Calculations with r2SCAN in VASP 6.6.1 are used to find the pressure at which the mean nearest-neighbour distance of TaNbN2 (Cm) comes to 1.9498 Å, allowing a deviation of 0.0010 Å. The available settings are restricted to 0, 3, 6 and 12 GPa, and no intermediate values can be computed.

The search begins at 0 GPa, where the value obtained is 1.9715 Å. The value obtained so far is too high. Since pressure usually brings the atoms closer together, the next run is made at 3 GPa, which gives 1.9657 Å.

A straight line through the last two runs reaches the target at about 11.2 GPa. The nearest available setting is 12 GPa, which gives 1.9492 Å. It agrees with the target of 1.9498 Å within the tolerance, which concludes the search.